This section searches 10 crystals that contain strontium for one whose longitudinal speed of sound equals 4.581 km/s, allowing a deviation of 0.060 km/s. Each candidate is calculated separately in VASP 6.6.1 with r2SCAN+D3(BJ). The following table lists the known mean atomic mass of each candidate.

| candidate | mean atomic mass (u) |
|---|---|
| Sr4Se3S (Pm-3m) | 77.43 |
| Sr2Si (antifluorite) | 67.78 |
| Sr4SeS3 (Pm-3m) | 65.70 |
| SrS (rock salt) | 59.84 |
| SrTe (rock salt) | 107.61 |
| SrCaH4 (P4/mmm) | 21.96 |
| SrH2 (fluorite) | 29.88 |
| SrSe (rock salt) | 83.30 |
| SrSnO3 (cubic perovskite) | 50.87 |
| SrO (rock salt) | 51.81 |

Earlier results for crystals that contain strontium show that those with a higher mean atomic mass mostly have a lower longitudinal speed of sound. This tendency guides the choice of candidates here. Starting with SrSe, the calculated longitudinal speed of sound is 4.399 km/s. This value is too low, so a crystal with a lower mean atomic mass is considered next: Sr4Se3S, whose mean atomic mass is 77.43 u. It gives 4.594 km/s. This crystal is therefore the one that was sought, and the search ends after two runs.